Tuning the band gap of CuBiS2 (Pnma) through the biaxial strain in the (001) plane

The aim is to find the biaxial strain in the (001) plane that brings the band gap of CuBiS2 (Pnma) to 0.57 eV within 0.01 eV. We calculate this with PBEsol+U in VASP. The structures come from a prior relaxation with PBE. We compute this quantity only at 0, +1.2, +2.4 and +3.6 %.

We start at 0 % and obtain 0.65 eV. Because the first run sits at an extreme setting and its value exceeds the target, every remaining candidate lies on one side. The next run uses +1.2 % and yields 0.61 eV. A linear estimate from the last two runs puts the target near +2.4 %, so we run at +2.4 %, the closest available setting, and obtain 0.57 eV. The result meets the tolerance, and no further runs are needed.